To find the strain along [11-20] under uniaxial stress that brings the volume per atom of MoP (WC type) to 14.053 Å³ (within 0.007 Å³), a series of PBEsol calculations was run in VASP 6.6.1. Only the following settings can be checked: -1.5, -1, -0.5 and 0 %.

At 0 %, the starting point, the result is 14.145 Å³.
Current result: too high. It is known that stretching a crystal usually gives it more volume. That points to -1 %, which gives 14.074 Å³.
From the last two points, a linear estimate places the target at about -1.30 %. The run at -1.5 %, the closest setting, returns 14.038 Å³.
For the neighbouring settings -1.5 % and -1 %, the results sit on either side of 14.053 Å³, but neither lies within tolerance. The search closes here without a match. Nearest is -1.5 % at 14.038 Å³, and linear interpolation suggests about -1.29 %.